This section looks for a crystal among 10 crystals that contain germanium whose band gap is 1.6 eV, within 0.2 eV. Candidates are calculated one after another with DD-PBE0 in VASP. Before these calculations, the crystal structures had been relaxed with r2SCAN. Below, each candidate is shown with its mean atomic mass, which is available in advance.

<table>
<tr><th>candidate</th><th>mean atomic mass (u)</th></tr>
<tr><td>SiGeO4 (Cmmm)</td><td>27.45</td></tr>
<tr><td>TiGeO4 (Cmmm)</td><td>30.75</td></tr>
<tr><td>HfGeO4 (Cmmm)</td><td>52.52</td></tr>
<tr><td>BeGeN2 (I-42d)</td><td>27.41</td></tr>
<tr><td>Mg2GeSnS6 (R3)</td><td>43.23</td></tr>
<tr><td>Ag4SiGeS6 (P1)</td><td>60.38</td></tr>
<tr><td>Li4SiGeS6 (P1)</td><td>26.74</td></tr>
<tr><td>Cu4SiGeS6 (P1)</td><td>45.60</td></tr>
<tr><td>Mg2GeSnO6 (R3)</td><td>33.59</td></tr>
<tr><td>MgGeN2 (I-42d)</td><td>31.24</td></tr>
</table>

Among crystals that contain germanium, a higher mean atomic mass has mostly gone with a smaller band gap in earlier results, and the search uses this as a guide. A first calculation for MgGeN2 yields a band gap of 4.2 eV. Too high. The search turns to HfGeO4, whose mean atomic mass of 52.52 u is higher, and finds 3.8 eV. With the result too high, Ag4SiGeS6 follows, having a higher mean atomic mass of 60.38 u. It gives 1.7 eV. This is the crystal that was looked for, so the search ends here.